Which of 10 cadmium-doped crystals has a substitution energy of 0.537 eV, to within 0.070 eV? To answer this, the substitution energy is calculated candidate by candidate with PBEsol, using VASP.

For each candidate, the distance to the site's neighbours is already known from previous calculations, as the table shows.

<table>
<tr><th>candidate</th><th>crystal structure</th><th>defect</th><th>mean distance to neighbours (Å)</th></tr>
<tr><td>Al2In</td><td>CdI2 type</td><td>Cd-doped, cell of 27 atoms</td><td>3.06</td></tr>
<tr><td>MnCuSb</td><td>I-4m2</td><td>Cd-doped, cell of 24 atoms</td><td>2.61</td></tr>
<tr><td>Al6CoCu2Ag</td><td>P3m1</td><td>Cd-doped, cell of 30 atoms</td><td>2.76</td></tr>
<tr><td>ZnCu2GeTe4</td><td>I-42m</td><td>Cd-doped, cell of 32 atoms</td><td>2.77</td></tr>
<tr><td>InCuTeS</td><td>R3m</td><td>Cd-doped, cell of 28 atoms</td><td>2.72</td></tr>
<tr><td>Ba2MgInGe2</td><td>Pmm2</td><td>Cd-doped, cell of 24 atoms</td><td>2.64</td></tr>
<tr><td>Al2GaInO6</td><td>Cm</td><td>Cd-doped, cell of 30 atoms</td><td>2.27</td></tr>
<tr><td>ZnS</td><td>R3m</td><td>Cd-doped, cell of 30 atoms</td><td>2.49</td></tr>
<tr><td>HgPd</td><td>P4/mmm</td><td>Cd-doped, cell of 32 atoms</td><td>2.89</td></tr>
<tr><td>GaInCu2Se4</td><td>I-4</td><td>Cd-doped, cell of 32 atoms</td><td>2.63</td></tr>
</table>

In earlier results for cadmium-doped crystals, those with a larger distance to the site's neighbours have mostly shown a lower substitution energy, and the selection of candidates relies on this.

1. The search starts with Cd-doped MnCuSb, whose substitution energy is calculated to be 0.816 eV.
2. Because the last result is too high, we move to Cd-doped Ba2MgInGe2, whose distance to the site's neighbours of 2.64 Å is larger. The calculation yields -0.084 eV.
3. Since the result lies below the target, we turn to a crystal with a smaller distance to the site's neighbours, namely Cd-doped GaInCu2Se4 at 2.63 Å. It gives 0.516 eV.

Since the value falls inside the tolerance, the search ends here with this crystal as the one sought.